For ZnNiSn2 (P-3m1), the aim is a mean nearest-neighbour distance of 2.4984 Å, within 0.0030 Å, by adjusting the pressure. Each run is calculated with PBEsol in GPAW 26.7.0. No settings other than 0, 2.5, 5 and 7.5 GPa were accessible to the calculations.

Starting at 0 GPa, the result is 2.5515 Å. The value so far is too high. Since pressure usually brings the atoms closer together, the next setting is 2.5 GPa, which gives 2.5316 Å.

By a linear estimate from the last two runs, the target lies at about 6.7 GPa. The nearest setting, 7.5 GPa, yields 2.4985 Å. This falls within the tolerance, which concludes the search.